To pin down the strain along [11-20] under uniaxial stress at which SiSn3O8 (R-3) had a density of 7.007 g/cm³, within 0.005 g/cm³, a series of r2SCAN runs was made in VASP. Only a fixed set of settings was available for the simulations: 0, +1, +2 and +3 %.

The initial run was made at 0 % and gave 7.039 g/cm³. With the current value too high, the search drew on a basic fact: stretching a crystal usually lowers its density. Following it, the next run was made at +2 % and gave 6.974 g/cm³. Fitting a straight line to the last two runs gave an estimate of about +1.0 %. The closest available setting was +1 %, and it yielded 7.006 g/cm³. This result fell within the tolerance, so no further runs were needed. In all, the search took three runs.